Finding the pressure that gives NiPdPt2Si4 (Pm) the wanted volume per atom

Task: find the pressure at which the volume per atom of NiPdPt2Si4 (Pm) reaches 13.64 Å³, within 0.05 Å³. Each trial is a PBE calculation in VASP. The settings that can be run are 0, 4, 8, 12 and 16 GPa, and nothing in between.

Starting at 16 GPa, the result is 13.43 Å³. So far the result is too low, and it is known that pressure lowers the volume per atom. The search therefore continues with 12 GPa and obtains 13.66 Å³. This result lies within the tolerance, and the search ends here. Between the runs, an interpolation puts the exact value of 13.64 Å³ at about 12.35 GPa.